## Finding the share of Pt replaced by Ag that gives Pt (fcc) a target bulk modulus

The question is at which share of Pt replaced by Ag the bulk modulus of Pt (fcc) reaches 169 GPa, within 8 GPa. I approached it with r2SCAN calculations in VASP 6.6.1. Please keep in mind that only 0, 25, 50, 75 and 100 % can be computed. Intermediate settings are not accessible.

At 0 %, the calculation gives 274 GPa. With the first run at the end of the available range giving a value that is too high, all remaining settings lie on one side of it. Of these, 25 % is tried next and gives 224 GPa.

Linearly, the target would be reached at about 52 %. The nearest setting available is 50 %, and it yields 173 GPa. This lies within the tolerance, so the search ends here.